Among 12 point defects in crystals that contain vanadium, which one has a substitution energy of 0.74 eV to within 0.10 eV? We calculate the substitution energy with r2SCAN+rVV10 in the unnamed plane-wave code, taking one candidate at a time. As a starting point, earlier calculations supply the distance to the site's neighbours of each candidate, summarised below.

```
candidate  crystal structure                      defect  mean distance to neighbours (Å)
VPt3S8                 P-3m1  Nb-doped, cell of 36 atoms                           2.4859
VMoN2               P6_3/mmc   W-doped, cell of 32 atoms                           2.0812
VPt3                  I4/mmm  Pd-doped, cell of 32 atoms                           2.7394
V2Se                  P4/nmm  Br-doped, cell of 24 atoms                           2.6283
VIr3              Cu3Au type  Co-doped, cell of 32 atoms                           2.6461
CaV2O6                  C2/m   S-doped, cell of 54 atoms                           2.0623
BiVO4                 I4_1/a  Ge-doped, cell of 24 atoms                           2.4529
V7Co                   Im-3m  Mo-doped, cell of 32 atoms                           2.5547
V2H                     C2/m  Bi-doped, cell of 36 atoms                           2.7295
TaV2             cubic Laves  Nb-doped, cell of 24 atoms                           2.9793
V3Co                   Pm-3n  Nb-doped, cell of 32 atoms                           2.7254
Sr3V2O8                 R-3m  Hf-doped, cell of 26 atoms                           1.9116
```

For point defects in crystals that contain vanadium, earlier results indicate that the substitution energy is mostly lower where the distance to the site's neighbours is larger. The choice of candidates follows this trend. The search opens with Nb-doped V3Co, which gives 0.55 eV. The result lies below the target, and we therefore turn to a crystal with a smaller distance to the site's neighbours: Co-doped VIr3, whose distance to the site's neighbours is 2.6461 Å. It gives 0.75 eV. This is close enough to the target of 0.74 eV, so this is the crystal we set out to find.